**A search among crystals that contain oxygen for a target density**

Which of 12 crystals that contain oxygen has a density of 8.33 g/cm³, within a tolerance of 0.10 g/cm³? To answer this, the density of individual candidates is calculated in turn with LDA in VASP 6.6.1.

For all candidates, the mean atomic mass is known in advance and is given below.

```
candidate  structure  mean atomic mass (u)
SnAs2O7       P2_1/c                 38.05
ZnCdO2         P-4m2                 52.45
BaSn2PbO6     P4/mmm                 67.79
PbGeO3            Cm                 65.57
LuYO3           P3m1                 62.37
Na2O           Pn-3m                 20.66
GaAuC2O6         R-3                 38.67
ScFe2BiO6         R3                 46.16
RbMo2O6        Fd-3m                 41.48
Hf3NbO8        P-4m2                 63.03
SrZnSO          Cmcm                 50.26
BaCaZr2O6       Amm2                 45.59
```

In selecting candidates, use is made of the observation, based on earlier results for crystals that contain oxygen, that a higher mean atomic mass is mostly associated with a higher density.

The first candidate is Hf3NbO8, with a density of 10.06 g/cm³. Since the result exceeds the target, the next candidate is chosen with a lower mean atomic mass. This is ZnCdO2, with a mean atomic mass of 52.45 u, and its calculation yields 6.50 g/cm³. Drawing a straight line through the two most recent results, the target corresponds to a mean atomic mass of roughly 57.89 u. Among the candidates left, LuYO3, with 62.37 u, lies closest, and its calculation gives 8.38 g/cm³. The deviation from the target lies within the tolerance. This crystal is accordingly the one sought, found after three runs.